## Search for a prescribed shear modulus among crystals that contain boron

PET-OMat-S calculations in UPET, one candidate at a time, are used to find which of 10 crystals that contain boron reaches a shear modulus of 142.44 GPa within 6.00 GPa.

Previously calculated volumes per atom of the candidates are given below.

```json
[
  {"candidate": "NdB6 (Pm-3m)", "volume per atom (Å³)": 10.091},
  {"candidate": "B5As2N3 (Imm2)", "volume per atom (Å³)": 8.741},
  {"candidate": "In2BSb3 (Imm2)", "volume per atom (Å³)": 29.429},
  {"candidate": "Mg2ReB6 (P6/mmm)", "volume per atom (Å³)": 9.188},
  {"candidate": "AlGaB2N4 (Pm)", "volume per atom (Å³)": 8.580},
  {"candidate": "MnCoB2 (I-4m2)", "volume per atom (Å³)": 8.027},
  {"candidate": "CrFeB8 (C2/m)", "volume per atom (Å³)": 7.351},
  {"candidate": "CoNi3B4 (Pm)", "volume per atom (Å³)": 7.963},
  {"candidate": "Li6Si2B (P-62m)", "volume per atom (Å³)": 13.115},
  {"candidate": "CdGeB2C (Pmn2_1)", "volume per atom (Å³)": 14.184}
]
```

Earlier results show that crystals that contain boron with a larger volume per atom mostly have a lower shear modulus. The selection follows this trend. B5As2N3 is tried first, with a shear modulus of 163.77 GPa. To lower the result, the next candidate has a larger volume per atom: NdB6 at 10.091 Å³, yielding 101.68 GPa. Joining the last two results by a straight line gives a volume per atom of about 9.205 Å³ for the target. Mg2ReB6, with 9.188 Å³, is nearest and gives 138.73 GPa. The search stops here: this is the crystal sought.